Finding the pressure that gives Co2CuS4 (spinel) a desired mean nearest-neighbour distance

At which pressure does the mean nearest-neighbour distance of Co2CuS4 (spinel) come to 2.17 Å, within a tolerance of 0.01 Å? To answer this, a series of PBEsol calculations was run in GPAW 26.7.0. Calculations are available only at 0, 2.5, 5 and 10 GPa, so the answer can be given only in terms of these settings.

The search begins at 0 GPa, where the calculation yields 2.23 Å.

The present value is too high. Given that pressure usually brings the atoms closer together, the appropriate step is towards 2.5 GPa, and the run at that setting returned 2.21 Å.

This is closer to the target but still short of it, and the search therefore continues in the same direction at 5 GPa, which yields 2.20 Å.

A linear estimate from the two latest runs gives about 12.5 GPa for the target, and the nearest available setting, 10 GPa, produces 2.17 Å.

The search concludes at 10 GPa with a value of 2.17 Å, meeting the target of 2.17 Å after four runs.